Calculations with WC in GPAW are used to find which of 13 crystals that contain aluminium has a minimum direct gap of 1.01 eV, within 0.05 eV. They are made for one candidate at a time. Before these calculations were made, the structures were relaxed with HSE06, a different method. The table below gives the mean atomic mass of each candidate, which is known beforehand.

```
candidate          mean atomic mass (u)
InAlN2 (P3m1)                        42
AlBPN (P3m1)                         21
GaAlAs2 (I-42d)                      62
Al2Ag2TeSe3 (C2)                     79
AlInP2 (P3m1)                        51
InAlSb2 (P3m1)                       96
AlInP2 (I-42d)                       51
AlGa3Ag4Te8 (C2)                    106
AlSiP3 (Pnma)                        30
AlAgO2 (P6_3/mmc)                    42
AlCuTe2 (I-42d)                      86
Al2BAs3 (Imm2)                       48
AlGa3Ag4S8 (C2)                      58
```

In earlier results for crystals that contain aluminium, the crystals whose mean atomic mass is higher mostly have a minimum direct gap that is smaller. This trend guides the choice.

Starting with InAlSb2, we find a minimum direct gap of 0.35 eV.

The value falls short, so we pick GaAlAs2, whose mean atomic mass is lower at 62 u. It yields 1.13 eV.

Since the value is too high, the next candidate is Al2Ag2TeSe3, with a higher mean atomic mass of 79 u. Its result is 1.03 eV.

Its result lies within the tolerance of the target, so this is the crystal sought, found after three runs.